For Zn5Se3S2 (I-4m2), a minimum direct gap of 1.33 eV is targeted, with a tolerance of 0.01 eV. The biaxial strain in the (100) plane is varied, and each setting is calculated with PBE in Quantum ESPRESSO. Each calculation must use one of the settings 0, +0.5, +1 and +1.5 %. Settings outside this list are not available.

The search begins at 0 %, which gives 1.39 eV. The first run was made at an extreme setting. Its result was too high. This left only the settings on one side as candidates. The next choice was +1 %, which gave 1.28 eV.

A straight line through the last two runs reaches the target at about +0.55 %. The nearest available setting is +0.5 %, which gives 1.33 eV. The result meets the target of 1.33 eV within the tolerance. No further run is needed, and the search ends after three runs.